## Search over share of As replaced by Sb for the target lattice parameter a of AlAs (NiAs type)

The question is which share of As replaced by Sb gives AlAs (NiAs type) a lattice parameter a of 3.7536 Å, within 0.0200 Å. It was answered by calculations with r2SCAN in VASP 6.6.1. Calculations are available only at the following settings: 0, 33.3, 66.7, 83.3 and 100 %.

The search begins at 83.3 %, which gives 4.0712 Å. Too high so far, and one point is not enough to choose a direction. The second run, at 100 %, gives 4.1407 Å.

A straight line through the last two runs reaches the target at about 7 %. The nearest available setting is 0 %, which gives 3.7567 Å. That is close enough to the target of 3.7536 Å, and the search ends.